### Searching crystals of space group I-42d that contain sulfur for a target static permittivity

This section searches 9 crystals of space group I-42d that contain sulfur for a static permittivity of 6.5 within 0.1. Each candidate is calculated in turn with r2SCAN in the unnamed plane-wave code.

The table below collects the minimum direct gap of every candidate from earlier calculations.

| candidate | minimum direct gap (eV) |
|---|---|
| LiYS2 | 3.538 |
| AlAgS2 | 2.521 |
| CuBS2 | 1.952 |
| NaGaS2 | 3.280 |
| AgGaS2 | 1.568 |
| LiGaS2 | 3.626 |
| ScCuS2 | 1.508 |
| LiAlS2 | 4.027 |
| Mg2SeS | 3.635 |

Earlier results for crystals of space group I-42d that contain sulfur show that those with a larger minimum direct gap mostly have a lower static permittivity. This guides the choice of candidates.

We calculate AgGaS2 first and obtain 9.0.

We continue with NaGaS2, whose minimum direct gap is larger at 3.280 eV, because the last result is too high. This yields 7.9.

This is too high, so we turn to a crystal with a larger minimum direct gap: Mg2SeS, with 3.635 eV, which gives 6.5.

This crystal meets the target of 6.5, and the search stops.